The aim is a volume per atom of 22.8 Å³ for AlGaSbAs (P3m1), within 0.2 Å³, and the share of Sb replaced by P needed for it is determined by calculation (PBEsol, VASP). Calculations can be carried out only at the following settings: 0, 33.3, 66.7 and 100 %.

A first run was made at 0 %, giving 25.7 Å³.

The first run was made at an end of the available range, and the value obtained was too high. Only settings on one side therefore remain, and 33.3 % is used next. A value of 24.1 Å³ is obtained.

Drawing a straight line through the last two results gives about 60 % for the target. At 66.7 %, the nearest setting available, 22.8 Å³ was found.

This agrees with the target of 22.8 Å³ within the tolerance. The search is therefore completed, after three runs.

All runs described above are listed below in the order in which they were carried out.

| share replaced (%) | volume per atom (Å³) |
|---|---|
| 0 | 25.7 |
| 33.3 | 24.1 |
| 66.7 | 22.8 |